### Solving for the pressure at which SnPbO2 (Cmc2_1) reaches a target minimum direct gap

At which pressure does the minimum direct gap of SnPbO2 (Cmc2_1) come to 2.297 eV, within 0.010 eV? We answer this with HSE06 calculations in VASP. The structures used here come from a relaxation with rVV10. Only the following settings can be computed: 0, 1.5, 3 and 4.5 GPa.

The search begins at 0 GPa. This gives 2.412 eV. An extreme setting was tried first. The value there is too high. Only one direction is left open. Setting 1.5 GPa is run next. It yields 2.295 eV. This is close enough. The search is complete after two runs.